Which thickness of a film with (010) faces gives ZrTiN (Cmmm) the wanted mean nearest-neighbour distance

At which thickness of a film with (010) faces does the mean nearest-neighbour distance of ZrTiN (Cmmm) reach 2.121 Å, within 0.001 Å? We answer this with PET-OMAD-S calculations in UPET 0.3.1. We can run the calculation at 3.8, 7.7, 11.5 and 15.4 Å, but not at any other setting.

The first run, at 7.7 Å, gives 2.117 Å. This is too low, and one run does not show which way to go. A second run at 15.4 Å gives 2.125 Å. Since the target falls between the values at 7.7 Å and 15.4 Å, the next run is at 11.5 Å. The result is 2.121 Å. With this, the target is met and the search is complete.